Finding the thickness of a film with (100) faces that gives NaAlGe (P4/nmm) the mean nearest-neighbour distance I want

The aim is to locate the thickness of a film with (100) faces for which the mean nearest-neighbour distance of NaAlGe (P4/nmm) comes to 2.706 Å within 0.002 Å, using PET-MAD-S 1.6 in UPET 0.3.1. Keep in mind that the available settings are limited to 4.2, 6.3, 8.4 and 10.5 Å.

A first calculation at 6.3 Å comes out at 2.701 Å. This falls short of the target, but one point alone does not tell the direction, so the next run is at 10.5 Å. It gives 2.721 Å.

Since the target falls between the values at 6.3 Å and 10.5 Å, 8.4 Å was chosen as the next point, which yields 2.706 Å. The result is within the tolerance, which ends the search after three runs.